Finding the strain along [0001] under uniaxial stress that gives MgZnO2 (P-6m2) the volume per atom we want

The question here is simple: which strain along [0001] under uniaxial stress gives MgZnO2 (P-6m2) a volume per atom of 11.06 Å³, to within 0.01 Å³? We answer it step by step with rigid-ion Morse calculations in LAMMPS 22 Jul 2025. We are limited to a fixed set of settings here, namely -0.8, 0, +0.8 and +1.6 %, so no other values can be chosen.

Starting at +1.6 %, we obtain 11.10 Å³. So far the value is too high. Since stretching a crystal usually gives it more volume, the next setting to try is 0 %, which gives 11.02 Å³. Fitting a straight line to the last two runs puts the target at about +0.80 %. Running at the nearest available setting, +0.8 %, we obtain 11.06 Å³. That is close enough to the target of 11.06 Å³, and we can stop.

To sum up, the following table gathers the runs described so far, listed in the order in which they were done.

| strain (%) | volume per atom (Å³) |
|---|---|
| 1.6 | 11.10 |
| 0 | 11.02 |
| 0.8 | 11.06 |